# Screening crystals of space group I4_1/a that contain oxygen by minimum direct gap

We are looking among 9 crystals of space group I4_1/a that contain oxygen for one with a minimum direct gap of 2.810 eV, give or take 0.090 eV. Candidates are calculated one by one with r2SCAN in VASP. All structures used here come from an earlier relaxation with PBE.

For reference, the known values of mean atomic mass are:

| candidate | mean atomic mass (u) |
|---|---|
| LiIO4 | 33 |
| HfGeO4 | 53 |
| KIO4 | 38 |
| TaBiO4 | 76 |
| ZrHfO4 | 56 |
| LaNbO4 | 49 |
| ScNbO4 | 34 |
| NaIO4 | 36 |
| MgCu2O4 | 31 |

Earlier work on crystals of space group I4_1/a that contain oxygen gives a useful rule of thumb: higher mean atomic mass, mostly larger minimum direct gap. That is what steers the next pick. First up is ScNbO4, with a minimum direct gap of 3.971 eV. The result is above target, so a lower mean atomic mass is called for. MgCu2O4 has 31 u and comes out at 0.839 eV. The straight line through the two most recent results hits the target at about 33 u in mean atomic mass. Nearest remaining is LiIO4, at 33 u, giving 2.805 eV. So this is the one, and the search ends here.